I look for the share of P replaced by As that gives VP (NiAs type) a volume per atom of 14.67 Å³, within 0.09 Å³. Method: PBEsol, run in VASP. Runs are possible at 0, 33.3, 50, 83.3 and 100 % only.

Starting point 0 %. Result: 12.89 Å³. I started at one end of the available settings and the value was too low. Every remaining setting lies on one side. With 33.3 % the value is 13.49 Å³.

From a straight line through the last two runs: about 99 %. Next run at 100 %, the closest I can use. Result: 14.65 Å³. This is close enough to 14.67 Å³. The search ends after three runs.